At what biaxial strain in the (111) plane does K2NaAlF6 (Fm-3m) have a band gap of 8.345 eV, within 0.020 eV? r2SCAN runs in the unnamed plane-wave code are used to find out. At -2, -1, 0, +1 and +2 % a run is possible, and at no other setting.

At −1 %, the first result is 8.276 eV.

That is too low. One run cannot show which way to go, so a second one follows at −2 %. It gives 8.355 eV. Close enough to 8.345 eV. The search stops after two runs.